We look for the shear strain between [110] and [001] that brings the mean nearest-neighbour distance of InP (zinc blende) to 2.5387 Å, within 0.0006 Å, using WC calculations in GPAW. Only the settings 0, +1.2, +2.4 and +3.6 % are available for runs.

First run: +2.4 %, giving 2.5346 Å. The value is below the target, but one run cannot show the direction. At +3.6 % the result is 2.5305 Å. Drawing a straight line through the last two results puts the target near +1.2 %. The run at +1.2 %, the nearest setting, gives 2.5388 Å. The result is close enough to 2.5387 Å, and the search is complete after three runs.